The aim is to find, among 13 crystals of 5 elements, one with a formation energy of -1.023 eV/atom (tolerance 0.100 eV/atom). Each candidate is calculated in turn with MACE-MPA-0 in MACE.

The mean nearest-neighbour distance of each candidate is known from earlier calculations and listed below.

```
candidate     structure  mean nearest-neighbour distance (Å)
Zn3CdSiSnO8         R3m                                 1.91
SrCaZrTiO6        F-43m                                 2.15
SrTiSnPbO6        F-43m                                 2.15
LiNbAgBiO6           R3                                 2.07
BaSrHfTiO6         Pmmm                                 2.18
ZrHfTa2NbC5        Imm2                                 2.25
Cs2K3NaTeO2       P-4m2                                 2.72
TiAlIn2SbAs3         Cm                                 2.58
LaYSiGeO7            P1                                 1.81
CsCuH4SO5            Cm                                 1.45
AlGaIn3As2P3         Pm                                 2.51
GaAuGeTeSe3          P1                                 2.49
Al3InSbAs2P        Pmm2                                 2.46
```

Among crystals of 5 elements, a larger mean nearest-neighbour distance has mostly gone with a higher formation energy in earlier results. The choice follows this. Starting with Zn3CdSiSnO8, the formation energy comes out as -1.726 eV/atom. Below the target, hence SrCaZrTiO6 next, whose mean nearest-neighbour distance of 2.15 Å is larger. Result: -3.269 eV/atom. SrCaZrTiO6 took the value further from the target despite its mean nearest-neighbour distance, so the rule of thumb has limits here. We continue. Since the value is too low, we pick Cs2K3NaTeO2 with its larger mean nearest-neighbour distance (2.72 Å) and obtain -1.062 eV/atom. The result is within tolerance, so this is the crystal sought, and the search ends after three runs.